The question here is at which strain along [0001] under uniaxial stress the density of YSc2N3 (P-3m1) reaches 4.953 g/cm³, within 0.006 g/cm³. We answer it with calculations using PET-OMat-S+D3(BJ) in UPET. Results can be looked up for the settings -2, -1, 0, +1 and +2 %, but not for any intermediate setting.

The first run, at 0 %, gives 4.988 g/cm³. The value so far is too high. Since stretching a crystal usually lowers its density, the next run moves to +1 %, which gives 4.957 g/cm³. The result lies within the tolerance, and no further runs are needed.